# Density of NiAg5Sn2 (Pm) as a function of biaxial strain in the (001) plane

This memo describes a search for the biaxial strain in the (001) plane at which NiAg5Sn2 (Pm) has a density of 9.44 g/cm³, with a tolerance of 0.01 g/cm³. The calculations use PET-OMat-S in UPET. Calculations are available only at the following settings: -1.5, -0.75, 0, +0.75 and +1.5 %.

An initial run is made at 0 % and gives 9.47 g/cm³. At this stage the result is too high. It is known that stretching a crystal usually lowers its density. The search therefore moves to +1.5 %, where the value is 9.40 g/cm³. A linear estimate from the last two runs places the target near +0.64 %. The run is therefore made at +0.75 %, the closest available setting, and gives 9.44 g/cm³. The result agrees with the target of 9.44 g/cm³ within the tolerance, so no further runs are needed.